**Finding the share of C replaced by B that gives Nb2Si3C5 (Imm2) a chosen lattice parameter b**

The target is a lattice parameter b of 16.3446 Å for Nb2Si3C5 (Imm2), within 0.0400 Å, and the variable to adjust is the share of C replaced by B. Each run was a calculation with PET-MAD-S 1.6 in UPET 0.3.1. For this part of the report, the only settings that could be modelled were 0, 4, 10 and 20 %.

I started at 0 %, which gives 16.0766 Å.

The first run used the setting at one end of the available range, and the value it gave was too low. This meant that only the settings on one side of it were left to try, so the next run used 10 %, which gave 16.3721 Å. This lies close enough to the target of 16.3446 Å, and the search was therefore stopped after two runs.